**Adjusting biaxial strain in the (0001) plane to reach a target in-plane stress in MgPb2Se3 (P-3m1)**

Calculations at the LDA level in CP2K are used here to find at which biaxial strain in the (0001) plane the in-plane stress of MgPb2Se3 (P-3m1) equals 0.97 GPa, within 0.20 GPa. The available settings are -2.4, -1.2, +1.2 and +2.4 %, and runs at settings in between are not possible.

The first run, at -2.4 %, gives -2.41 GPa.

At present the value is too low. Physics tells us that more stretching needs more tensile stress, so +1.2 % comes next. Its result is 1.08 GPa.

Here the result falls within the tolerance around the target 0.97 GPa, and the search ends.